# Finding a crystal with a wanted formation energy among crystals that contain tungsten

Which of the 10 crystals that contain tungsten reaches a formation energy of -0.7113 eV/atom, within 0.0200 eV/atom? We answer this by calculating candidates one at a time with rev-vdW-DF2 in VASP.

We start from the volume per atom of each candidate, which earlier calculations provide:

| candidate | structure | volume per atom (Å³) |
|---|---|---|
| WSeS | Imm2 | 19.323 |
| Nb2WMoS8 | P-6m2 | 18.545 |
| ReWTe3Se | P3m1 | 24.390 |
| HfWMo2Te7Se | Pm | 25.650 |
| Zr3WTe8 | Imm2 | 29.016 |
| NbW2MoSe8 | Pmm2 | 20.835 |
| NbW3Se2S6 | Pm | 19.131 |
| TaW3Te2Se6 | P-6m2 | 22.010 |
| TaW2SnS8 | P3m1 | 19.291 |
| W2TeS3 | C2/m | 19.788 |

Earlier results for crystals that contain tungsten show that those with a larger volume per atom mostly have a higher formation energy. We use this to guide the choice of candidates. A first run for WSeS yields -0.7595 eV/atom. The target lies higher, so we went to a crystal with a larger volume per atom: W2TeS3, at 19.788 Å³, which gives -0.7132 eV/atom. This is within the tolerance, so this crystal is the one sought.